Which of 12 crystals that contain zinc has a maximum zone-centre phonon frequency without LO shift of 1484 cm⁻¹, within 50 cm⁻¹, is settled here by calculating the candidates one after another with PBEsol in SIESTA. From earlier calculations, the mean nearest-neighbour distance is available for every candidate. These values appear in the table that follows.

```
candidate    structure  mean nearest-neighbour distance (Å)
ZnN        zinc blende                               1.9613
ZnTe          wurtzite                               2.6554
Zn2TeSe           R-3m                               2.7158
ZnHgSe2           P3m1                               2.5212
LiZnC12         P6/mmm                               1.6534
NaZn3       Cu3Au type                               2.8568
ZnGeAsN           P3m1                               2.1169
RbZn2Al2        I4/mmm                               2.8046
Ca2ZnH6         I4/mmm                               1.9686
ZnCuF4            Cmmm                               1.9997
Mg3ZnO4           Cmmm                               2.1123
Zn2TeS            P3m1                               2.4171
```

Earlier results for crystals that contain zinc show that those with a larger mean nearest-neighbour distance mostly have a lower maximum zone-centre phonon frequency without LO shift. This guides the choice among the candidates. A first calculation for Zn2TeS yields 309 cm⁻¹. With the value too low, LiZnC12 follows, having a smaller mean nearest-neighbour distance of 1.6534 Å. It gives 1455 cm⁻¹. With this result inside the tolerance, the search among crystals ends after two runs.